### Screening crystals that contain indium by their effective hole mass

The task is to find, among 10 crystals that contain indium, a crystal whose effective hole mass is 1.4 mₑ, allowing a deviation of 0.1 mₑ. We calculate the candidates one after another with rSCAN in VASP 6.6.1. These calculations start from crystal structures that had been relaxed with PBE.

Earlier calculations have already given the minimum direct gap of every candidate. These values are collected in the following table.

| candidate | minimum direct gap (eV) |
|---|---|
| Al2Ga3InN6 (P3m1) | 1.249 |
| Y3Al2InN6 (P3m1) | 1.533 |
| GaInN2 (P3m1) | 0.537 |
| Al3InP4 (P3m1) | 2.070 |
| In2SiO5 (Pnma) | 2.733 |
| Lu2GaInO6 (P-6m2) | 2.894 |
| Al3In2Sb4As (Imm2) | 0.710 |
| Al3InO6 (Pm) | 2.419 |
| GaInBi2O6 (P-6m2) | 2.252 |
| InBN2 (R3m) | 1.048 |

For crystals that contain indium, earlier results suggest a simple rule: where the minimum direct gap is larger, the effective hole mass is mostly larger as well. We let this rule guide the search.

The first candidate is Al3InO6, with a calculated effective hole mass of 3.0 mₑ. Since the value is too high, the next candidate should have a smaller minimum direct gap. We take Al2Ga3InN6 (1.249 eV) and find 0.7 mₑ. Assuming a straight line through the two most recent points, the target should correspond to a minimum direct gap of about 1.605 eV. We therefore calculate Y3Al2InN6, whose minimum direct gap of 1.533 eV is closest, and obtain 0.5 mₑ. This is a step in the wrong direction, although the rule of thumb suggested otherwise. The minimum direct gap is clearly not all that counts, as the case of Y3Al2InN6 shows. Since the value is too low, the next candidate should have a larger minimum direct gap. We take Al3InP4 (2.070 eV) and find 0.4 mₑ. Contrary to the rule of thumb, Al3InP4 moves the result away from the target. We should keep in mind that other factors besides the minimum direct gap play a part. Since the value is too low, the next candidate should have a larger minimum direct gap. We take GaInBi2O6 (2.252 eV) and find 1.4 mₑ. This crystal meets the target within the tolerance, which concludes the search.